**Step by step: matching a target minimum direct gap among crystals that contain sulfur**

The task is to pick, from 13 crystals that contain sulfur, a crystal whose minimum direct gap is 1.392 eV, give or take 0.070 eV. Each candidate is calculated in turn with PBE, using GPAW.

Earlier calculations give us the mean nearest-neighbour distance of every candidate. These values are collected in the following table.

```
candidate	structure	mean nearest-neighbour distance (Å)
Zr2HfTiS8	C222	2.48
NaCuH2S2	Pccm	1.78
ScAl2GaS6	R3	2.42
SiGeS4	P2_1	2.17
CuInS2	P6_3/mmc	2.27
ScInS3	P6_3/mmc	2.55
Ge4SnTe4S	Cm	2.76
NaBiSeS	I4_1md	2.86
GaTlTeS	Pm	2.57
KNaH2S2	Pccm	1.91
ZnHgSeS	P3m1	2.48
Ga4Te2SeS	Pm	2.50
AlAgSeS	Cc	2.39
```

Earlier results for crystals that contain sulfur show that those with a larger mean nearest-neighbour distance mostly have a smaller minimum direct gap. We can use this to guide our choice among the candidates. The first candidate is SiGeS4. Its minimum direct gap comes out as 1.878 eV. The result is above the target. Moving to a larger mean nearest-neighbour distance leads to AlAgSeS, whose mean nearest-neighbour distance is 2.39 Å. The calculation gives 1.439 eV. AlAgSeS meets the target with 1.439 eV. The search took two runs.